We look for the biaxial strain in the (010) plane at which the mean nearest-neighbour distance of Y2O3 (P2_1/m) reaches 2.2166 Å within 0.0020 Å, and answer this with LDA calculations in CP2K. Calculations are possible at -0.75, 0, +0.75 and +1.5 % and at no intermediate or further settings.

A first calculation at 0 % gives 2.2212 Å. So far the result is too high, and stretching a crystal usually moves its atoms apart. The search therefore continues with -0.75 % and obtains 2.2117 Å. The search ends without a match. Between -0.75 % and 0 % the results pass 2.2166 Å, but neither is close enough. The best of them is 0 %, which gives 2.2212 Å. Interpolating linearly between the two results gives roughly -0.36 % for the target.